Runs with HSE06+D3 in VASP are used to locate the pressure at which the lattice parameter b of CO2 (Pbcn) equals 5.76 Å, within 0.02 Å. Settings that can be run are limited to 1.5, 3, 4.5 and 6 GPa.

The first calculation, at 3 GPa, yields 5.96 Å. Value too high at this point. Because pressure usually shortens the lattice parameters, the correction points toward 4.5 GPa. Run at 4.5 GPa: 5.84 Å. A straight line through the last two runs reaches the target at about 5.5 GPa. Nearest available setting 6 GPa: 5.75 Å. The target was 5.76 Å, and this result is within tolerance. Done.